The question addressed here is what strain along [001] under uniaxial stress gives Sn (I4_1/amd) a density of 7.354 g/cm³, to within 0.006 g/cm³. Each step is a calculation with PBEsol, carried out in VASP. The available settings are limited to -1.2, 0, +1.2 and +2.4 %.

Run 1 is at +1.2 % and gives 7.290 g/cm³. The value so far is too low. Since stretching a crystal usually lowers its density, the next run used −1.2 %, which gave 7.357 g/cm³. This is within the tolerance of the target, so the search ends here.